**Tl3AsSe3 (R3m): adjusting the share of Se replaced by S to reach a given formation energy**

In this exercise we ask at which share of Se replaced by S the formation energy of Tl3AsSe3 (R3m) reaches -0.2807 eV/atom, within 0.0020 eV/atom. We answer the question with PBEsol calculations in Quantum ESPRESSO. You are limited to the settings 0, 33.3, 66.7 and 100 %, and no runs can be made at values in between.

The first calculation, at 100 %, yields -0.2921 eV/atom. Run one took an extreme setting and fell short. Settings on one side are all that is left. Trying 33.3 % gives -0.2681 eV/atom.

The linear estimate based on the last two runs is about 68 %. Since 66.7 % is the nearest setting we have, we run there and find -0.2810 eV/atom. This result is within the tolerance, which completes the search.